A search of crystals that contain iridium for a given Grüneisen parameter

We look for a Grüneisen parameter of 1.64, within 0.04, among 9 crystals that contain iridium. Each candidate gets its own PET-OMAD-S calculation in UPET.

We start from earlier calculations of the shear modulus. The table gives it for every candidate.

```
candidate              shear modulus (GPa)
TiIrSb (half-Heusler)                   45
NiIr3Si8 (Pm-3m)                        44
ScAlIr2 (P4/mmm)                       102
TiAlAgIr (F-43m)                        43
Pt3Ir (Cu3Au type)                     100
Ir2P (antifluorite)                     91
CuIr3 (Cu3Au type)                     118
Hg2Ir (P4/mmm)                          50
PdIr3 (Cu3Au type)                     164
```

We rely on a trend seen in crystals that contain iridium. There, the Grüneisen parameter is mostly larger when the shear modulus is higher. The trend applies only to crystals that contain iridium.

1. The search begins with CuIr3. The result is 2.71.
2. This is too high. The next candidate should have a lower shear modulus. Hg2Ir, at 50 GPa, gives 1.66.

Its result meets the target of 1.64. This crystal is the answer.